# Tuning the density of Ga7Sb3As4 (R3) through the share of As replaced by P

We searched for the share of As replaced by P that gave Ga7Sb3As4 (R3) a density of 5.20 g/cm³, within 0.02 g/cm³. The calculations used PBE in VASP. The available settings were 0, 25, 50, 75 and 100 %. No others could be used.

We started at 50 %. The result was 5.00 g/cm³.

The value lay below the target. One run could not tell us which way to move. At 100 %, we got 4.77 g/cm³.

A linear estimate put the target at about 7 %. The next run used 0 %, the nearest setting. Result: 5.19 g/cm³.

This was within the tolerance. The search stopped.